**Biaxial strain in the (001) plane required for a given volume per atom of NbMo2CN2 (Pm)**

This section determines the biaxial strain in the (001) plane for which the volume per atom of NbMo2CN2 (Pm) is 10.711 Å³ within 0.020 Å³. All runs use PBEsol in Quantum ESPRESSO. Runs are available at -3.6, -2.4, -1.2 and 0 % and at no intermediate or further settings.

The first calculation is done at 0 % and gives 10.885 Å³.

The result so far is too high. Since stretching a crystal usually gives it more volume, the next run used -2.4 %, which gave 10.666 Å³.

The target falls between the values at -2.4 % and 0 %. The intermediate setting -1.2 % gives 10.773 Å³.

The target of 10.711 Å³ lies between the results for -2.4 % and -1.2 %, which are neighbouring settings, but neither result is within the tolerance. The closest is -2.4 %, with 10.666 Å³. A straight line between the two results reaches the target at about -1.9 %.